The aim was to find which of 10 films with (010) faces has an electron affinity of 3.14 eV to within 0.06 eV. Candidates were calculated one after another with VASP at the r2SCAN level. All calculations were performed on geometries previously relaxed with PBE. The following table lists the candidates together with their band gap, taken from earlier calculations.

| candidate | crystal structure | film | band gap (eV) |
|---|---|---|---|
| GaInN2(010) | Cm | 8.5 Å | 1.0 |
| Si2Ge2SnC(010) | Cm | 3.7 Å | 0.9 |
| Ga3In2P5(010) | Cm | 6.0 Å | 0.8 |
| SnSiO4(010) | Cmmm | 13.0 Å | 1.9 |
| Si2Ge(010) | Imm2 | 5.9 Å, H-capped | 1.8 |
| Al2Ga2InAs5(010) | Cm | 4.1 Å | 2.1 |
| Nb2Se3(010) | P2_1/m | 3.4 Å | 0.2 |
| Pb3TeSe2(010) | C2/m | 13.4 Å | 1.0 |
| BiSI(010) | Pnma | 6.2 Å | 1.8 |
| AlH3(010) | Pnnm | 11.1 Å | 3.4 |

Candidates were selected with the help of earlier results for films with (010) faces, which show that a larger band gap mostly coincides with a smaller electron affinity.

The search was started with Si2Ge2SnC(010), giving 4.09 eV. This result is too high, so a crystal with a larger band gap was chosen next: Al2Ga2InAs5(010), whose band gap is 2.1 eV. It gave 3.56 eV. Fitting a straight line to the last two results pointed to a band gap of about 3.1 eV. Next was AlH3(010), with 3.4 eV, the nearest available. Result: 3.16 eV. Since this result lies within the tolerance, the search was concluded with this crystal.